**The thickness of a film with (111) faces at which SrF2 (fluorite) reaches a chosen band gap**

We look for the thickness of a film with (111) faces that brings the band gap of SrF2 (fluorite) to 7.243 eV, allowing a deviation of 0.004 eV. Each run uses r2SCAN in GPAW. Only the settings 6.6, 9.9, 13.2 and 16.6 Å are available for the runs, so the answer has to be one of these.

At 6.6 Å, the first calculation gives 7.153 eV. Next comes 13.2 Å, which gives 7.224 eV. It is chosen because the first run, made at the extreme setting, gave a value that was too low, so only settings on the opposite side are left to try. Since the last step helped but fell short, the next run goes further, to 16.6 Å, and gives 7.240 eV. Since this value lies within the tolerance, no further run is needed.